The task is to determine the thickness of a film with (0001) faces that brings the band gap of SiO2 (P3_221) to 3.58 eV ± 0.01 eV, by calculations with PBE in GPAW 26.7.0. The crystal structures were relaxed beforehand with PBEsol. Calculations are available only at 5.5, 7.3, 9.1 and 10.9 Å.

The search begins at 10.9 Å, which gives 3.82 eV. A value too high at the extreme setting leaves settings on one side only. Of these, 7.3 Å comes next. Its result is 3.69 eV. The target has not yet been reached in this direction, so 5.5 Å, further along, is tried next and gives 3.58 eV. This meets the tolerance. The search is complete.